I looked for one of 10 crystals that contain silicon with a band gap of 2.47 eV within 0.10 eV, calculating the candidates one by one with WC in GPAW 26.7.0. For the geometries, I used structures that had been relaxed with PBE beforehand. Here are the candidates with their mean atomic mass, which we already know:

| candidate | structure | mean atomic mass (u) |
|---|---|---|
| TiSi | Cmmm | 38.0 |
| Pd4Si3Ge | Pm | 72.8 |
| Ag2Si2O5 | P2 | 39.1 |
| Hf2SiSnO8 | I-4m2 | 52.6 |
| SiO2 | R32 | 20.0 |
| Pt4Si3Ge | Pm | 117.2 |
| HfTiSi2Ge2 | P2 | 71.3 |
| Pt2SiGe | Pmc2_1 | 122.7 |
| Si11Sn | Cm | 35.6 |
| SiGeO4 | Pmn2_1 | 27.5 |

Earlier results for crystals that contain silicon show that those with a higher mean atomic mass mostly have a smaller band gap, and I used that to guide the choice.

The first candidate was Pd4Si3Ge, with a band gap of 0.00 eV. That is too low, so the next candidate had a lower mean atomic mass: SiGeO4, at 27.5 u. It gave 2.49 eV. So this is the crystal in question, and the search ended after two runs.